The question addressed here is at which pressure the maximum atomic spin moment of VMoSe3S (P3m1) reaches 0.01 μB, within 0.02 μB. It is answered by LDA calculations in GPAW 26.7.0. Prior to these calculations, all structures were relaxed with PBE+D3(BJ). Only the settings 0, 1, 2 and 3 GPa are accessible to the calculations.

The initial run is made at 0 GPa and yields 0.39 μB. The search began at an extreme of the available settings. The value obtained there was too high, which leaves only settings on one side. Of these, 2 GPa is taken next and gives 0.20 μB. Since the last step moved towards the target without reaching it, the setting is advanced further, to 3 GPa, where the value is 0.00 μB. Since this is within the tolerance, the search terminates here, having required three runs.

For reference, the runs described above are tabulated below in the sequence in which they were carried out.

```
pressure (GPa)  max. spin moment of an atom (μB)
0                                           0.39
2                                           0.20
3                                           0.00
```